**Finding a target minimum direct gap among crystals of space group C2/m**

Goal: among 10 crystals of space group C2/m, find one with a minimum direct gap of 8.5 eV within 0.3 eV. Each candidate is calculated in turn with G0W0@r2SCAN using VASP 6.6.1. Geometries come from an earlier relaxation with r2SCAN.

The table below lists the mean atomic mass of each candidate, which is already known.

| candidate | mean atomic mass (u) |
|---|---|
| YSc2InN4 | 43.7 |
| Sc2AlInN4 | 36.0 |
| GaSbO4 | 42.6 |
| In2O3 | 55.5 |
| NaN3 | 16.3 |
| Si4Sn | 46.2 |
| Si4Ge | 37.0 |
| Ga2O3 | 37.5 |
| Sr2Sb2S3O2 | 60.8 |
| Al2O3 | 20.4 |

Earlier results for crystals of space group C2/m show that those with a higher mean atomic mass mostly have a smaller minimum direct gap. This guides the choice.

1. The first candidate is Si4Sn, and its minimum direct gap comes out as 1.0 eV.
2. Too low. Turning to a lower mean atomic mass, the next candidate is NaN3 (16.3 u), which gives 8.3 eV.

This crystal is the one sought, matching 8.5 eV. The search ends after two runs.